### Identifying a crystal of specified band gap among crystals that contain phosphorus

The task is to identify which of 11 crystals that contain phosphorus has a band gap of 1.53 eV, within 0.06 eV. The band gap is calculated with WC in GPAW, one candidate at a time. Prior to these calculations, all structures were relaxed with PBE.

As a basis for the selection, the table lists the previously known mean atomic mass of each candidate.

| candidate | structure | mean atomic mass (u) |
|---|---|---|
| ZnPbAsP | R3m | 94.62 |
| AlGaSbP | I2_12_12_1 | 62.36 |
| KSbP2O8 | R-3 | 29.23 |
| K4ZnP2 | R-3m | 40.53 |
| AlGa2InP4 | Cm | 50.64 |
| Al5GaP6 | P31m | 32.54 |
| AlGaIn6P8 | P1 | 64.59 |
| Ga4P3N | P-43m | 48.23 |
| AlGa5P6 | Pm | 46.79 |
| Ag5PS4Cl2 | Amm2 | 64.12 |
| Nb4As3P | C2 | 78.42 |

Among crystals that contain phosphorus, a higher mean atomic mass has in earlier results mostly gone with a smaller band gap, and the selection is guided accordingly. For Ag5PS4Cl2, the first candidate, the band gap comes out as 1.18 eV. Since the result is too low, the search moves to a lower mean atomic mass. The candidate AlGa2InP4, whose mean atomic mass is 50.64 u, gives 1.15 eV. The value obtained for AlGa2InP4 runs counter to the rule of thumb and lies further from the target. Other influences besides the mean atomic mass are thus at work, and the search goes on. Since the result is too low, the search moves to a lower mean atomic mass. The candidate AlGa5P6, whose mean atomic mass is 46.79 u, gives 1.53 eV. This result matches the target within the tolerance, so the crystal is the one being looked for. The search required three runs.